Target: an electron affinity of 2.74 eV for Sc3AlN4 (I4/mmm), with a tolerance of 0.03 eV. The setting to vary is the thickness of a film with (100) faces, and the calculations use r2SCAN in VASP. Before these calculations, the structures were relaxed with PBEsol. Only the settings 4.4, 6.6, 8.8 and 11 Å are available, so the search is limited to these values.

Run one is at 11 Å. It gives 2.91 eV. The value from the first run, made at the extreme setting, is too high. With only one direction left, we take 8.8 Å next. The result is 2.83 eV. This moved in the right direction, though not far enough. The next run is further on, at 6.6 Å, and gives 2.74 eV. The value lies within the tolerance of the target, so no further runs are needed.